Our task is to find the biaxial strain in the (100) plane at which Si2N2O (Cmc2_1) has a band gap of 4.84 eV, within 0.02 eV. Calculations with PBEsol, run in VASP, will answer it. The choice is restricted to -1, 0, +1 and +2 %, since these are the only settings at which a run can be made.

At 0 %, the starting point, the result is 4.94 eV.

This is too high, and a single run does not tell us which way to go. A second run at +2 % gives 4.71 eV.

A straight line through the last two runs reaches the target at about +0.9 %. The nearest setting available is +1 %, which gives 4.83 eV.

This result lies within the tolerance, which completes the search.